We ask at which biaxial strain in the (0001) plane the strain normal to the plane of Al5As3P2 (R3m) reaches 0.534 % within 0.050 %, and answer this with PBE calculations in Quantum ESPRESSO. We compute this quantity only at -1, -0.5, +0.5 and +1 %.

At +1 %, the calculation yields -0.484 %. The value so far is too low. Since a crystal that is stretched in a plane usually gets thinner across it, the next run uses -0.5 %, which gives 0.252 %.

A linear estimate from the last two runs puts the target near -1.07 %, so we run at -1 %, the closest available setting, and obtain 0.506 %. This result lies within the tolerance, and the search ends.